Progress on adjusting strain along [111] under uniaxial stress to bring the density of CoW2Mo (Heusler) to a target value

At which strain along [111] under uniaxial stress does CoW2Mo (Heusler) reach a density of 14.37 g/cm³, within 0.01 g/cm³? We settle this with EAM calculations done in LAMMPS 22 Jul 2025. The available settings are -0.8, 0, +0.8 and +1.6 %, and any answer must come from this list.

The search begins at 0 %, with a result of 14.42 g/cm³.

Our current value was too high. Physics helps here: stretching a crystal usually lowers its density. That fixes the side of the next setting, +0.8 %, and the run there gave 14.37 g/cm³. That meets the target of 14.37 g/cm³ within the tolerance, which ends the search after two runs.